Which of 12 crystals of space group P3m1 that contain phosphorus has a mean nearest-neighbour distance of 2.4255 Å, within 0.0090 Å? To find out, we calculate the mean nearest-neighbour distance with GFN1-xTB in tblite 0.8.0 for one candidate after another.

Before the search, we already know the mean atomic mass of each candidate, as listed below.

| candidate | mean atomic mass (u) |
|---|---|
| Ga6As5P | 68.7 |
| Al2In2AsP3 | 56.4 |
| Al4Ga2As5P | 54.4 |
| B4PN3 | 14.5 |
| In4SbAs2P | 95.2 |
| Al4In2AsP5 | 47.3 |
| Al3AsP2 | 36.3 |
| Ga3As2P | 65.0 |
| GaIn3P4 | 67.3 |
| Ga5InAs3P3 | 65.1 |
| Al2AsP | 40.0 |
| Al2InBP4 | 37.9 |

Earlier results for crystals of space group P3m1 that contain phosphorus show that those with a higher mean atomic mass mostly have a larger mean nearest-neighbour distance. This guides the choice of the next candidate.

Starting with B4PN3, we obtain 1.6164 Å. The value lies below the target. The next candidate, Ga6As5P, has a higher mean atomic mass of 68.7 u and yields 2.4814 Å. A linear estimate from the last two results points to a mean atomic mass of about 65.2 u. The closest candidate left is Ga5InAs3P3, at 65.1 u. It gives 2.4461 Å. The value is too high, which points to a lower mean atomic mass. The next choice, Ga3As2P at 65.0 u, yields 2.4670 Å. Ga3As2P moves the result away from the target, against what its mean atomic mass would suggest. The search continues with this in mind. Since the result exceeds the target, the next choice is Al2In2AsP3, whose mean atomic mass of 56.4 u is lower. It yields 2.4600 Å. The result lies above the target, so the search moves to a lower mean atomic mass. Al4Ga2As5P, at 54.4 u, gives 2.4195 Å. This is the crystal we were looking for, and the search ends here.